# Choice of biaxial strain in the (001) plane to reach a specified density for Al2Cu (antifluorite)

This section determines, by PBE calculations in GPAW, the biaxial strain in the (001) plane that brings the density of Al2Cu (antifluorite) to 3.880 g/cm³ with a tolerance of 0.010 g/cm³. Only the settings -3, -1.5, 0, +1.5 and +3 % are available for these runs.

Starting at 0 % yields 4.021 g/cm³. It is known that stretching a crystal usually lowers its density. With the present value too high, the search therefore moves to +1.5 %, which returns 3.953 g/cm³.

The last two points, joined by a straight line, meet the target at around +3.1 %. Taking the nearest available setting, +3 %, the result is 3.876 g/cm³. The result is within tolerance, which concludes the search.